Search for a given elastic constant C33 among crystals that contain tin

This entry seeks, among 13 crystals that contain tin, one with an elastic constant C33 of 41.6 GPa, within 9.0 GPa. The elastic constant C33 is calculated for one candidate at a time with MACE-MPA-0 in MACE 0.3.16.

Below, the mean nearest-neighbour distance of each candidate is given as found in earlier calculations.

| candidate | mean nearest-neighbour distance (Å) |
|---|---|
| GeSnPb2 (P-4m2) | 2.8146 |
| Si4GeSn (P3m1) | 2.4261 |
| Sr3Ta2SnO9 (P4/mmm) | 2.2015 |
| LiAu2Sn2Pb (R3m) | 2.8040 |
| Sn2PbO4 (P4_2/mbc) | 2.1959 |
| Pd6SiGeSn (P-6) | 2.5354 |
| Sr2SnBiP2 (P4mm) | 2.7011 |
| Ge2Sn5C3 (R3m) | 2.2206 |
| HfSnPb2O6 (P4/mmm) | 2.2315 |
| Ba3Nb2SnO9 (P-3m1) | 2.2097 |
| HfSi2SnO8 (I-4) | 1.7436 |
| CoNiSn2 (P-3m1) | 2.5924 |
| CoPdSn4 (P4/mmm) | 2.7343 |

For crystals that contain tin, earlier results show that the elastic constant C33 is mostly lower where the mean nearest-neighbour distance is larger. This rule guides which candidate comes next.

LiAu2Sn2Pb comes first. Its elastic constant C33 is 61.1 GPa. Since the result exceeds the target, GeSnPb2 follows, its mean nearest-neighbour distance being larger at 2.8146 Å. The result is 37.7 GPa. This is the crystal the search was looking for, found after two runs.